**Locating the strain along [100] under uniaxial stress at which ScAlIn2N4 (Cm) reached the desired mean nearest-neighbour distance**

For ScAlIn2N4 (Cm), the aim was to find the strain along [100] under uniaxial stress at which the mean nearest-neighbour distance came to 2.033 Å, to within 0.001 Å. This was done by calculations with PBE, using Quantum ESPRESSO. Only the settings -2, -1, 0, +1 and +2 % were open to calculation.

Starting at +1 %, the calculation gave 2.029 Å. The value obtained so far was too low. Since stretching a crystal usually moves its atoms apart, the next run used +2 %, which gave 2.032 Å. Since the value was within the tolerance, the search concluded, having required two runs in all.